For Zn4TeS3 (Amm2), the share of Zn replaced by Mg is varied until the Young's modulus comes to 67.5 GPa within 1.0 GPa. Runs use VASP with PBE. The available settings are 25, 50, 75 and 100 %. Runs at other settings are not possible.

A first run at 100 % yields 46.4 GPa.

Result of the first run, at the edge of the range: too low. The search therefore moves to the only side left and runs 75 %, obtaining 51.8 GPa.

Not far enough yet. The run at 25 %, further in the same direction, gives 66.9 GPa.

The tolerance is met, which completes the search after three runs.